To find which of 12 aluminium vacancies has a defect formation energy of 2.143 eV within 0.300 eV, we run PBEsol calculations in VASP 6.6.1, one candidate at a time.

Earlier calculations give the outward shift of the neighbours of each candidate, as listed below.

```
candidate   crystal structure                                                             defect  mean outward shift of neighbours (Å)
Al4Ga3InN8                 Pm                         Al vacancy (site 1 of 4), cell of 31 atoms                                  0.24
Al2O3                     R3m                         Al vacancy (5-fold site), cell of 34 atoms                                  0.05
GaAlP2                   P3m1                                       Al vacancy, cell of 35 atoms                                 -0.15
Al3GaIn2N6                 Cm                         Al vacancy (site 1 of 3), cell of 35 atoms                                  0.25
AlInP2                    R3m                                       Al vacancy, cell of 27 atoms                                 -0.66
Al8Cu2PtRu               C222  Al vacancy (next to 11 Al, 2 Cu, 1 Pt and 1 Ru), cell of 35 atoms                                 -0.02
ScAl2InO6                  R3                         Al vacancy (site 1 of 2), cell of 39 atoms                                  0.22
ScAl3N4                 Pm-3m                                       Al vacancy, cell of 31 atoms                                  0.16
Al4Ga2As5P                 Cm                         Al vacancy (site 4 of 4), cell of 35 atoms                                 -0.19
AlGaIn2P4                 I-4                                       Al vacancy, cell of 31 atoms                                 -0.23
Al7Cu                    C2/m                         Al vacancy (site 3 of 4), cell of 23 atoms                                 -0.05
AlGaInSb3                  Cm                         Al vacancy (site 1 of 2), cell of 23 atoms                                 -0.32
```

Earlier work on aluminium vacancies suggests a helpful rule for them: where the outward shift of the neighbours is larger, the defect formation energy is mostly higher as well. This guides the choice.

The first candidate is the Al vacancy in Al4Ga2As5P, with a defect formation energy of 3.854 eV. The last result is too high, which points to a crystal with a smaller outward shift of the neighbours. For the Al vacancy in AlGaInSb3, with -0.32 Å, we get 2.096 eV. It therefore matches the target of 2.143 eV, and the search is complete.